**Tuning of the volume per atom of Cs4I3Br (Im-3m) by pressure**

At which pressure does the volume per atom of Cs4I3Br (Im-3m) come to 43.717 Å³, within 0.600 Å³? This is answered by PBE calculations carried out in VASP. Calculations can be carried out only at 0, 1.5, 3 and 6 GPa.

At 6 GPa, a value of 36.933 Å³ is obtained.

It is known that pressure lowers the volume per atom. With the current value too low, 1.5 GPa was therefore chosen next, and 43.915 Å³ was obtained.

The target of 43.717 Å³ is thus met within the tolerance, and the search is concluded after two runs.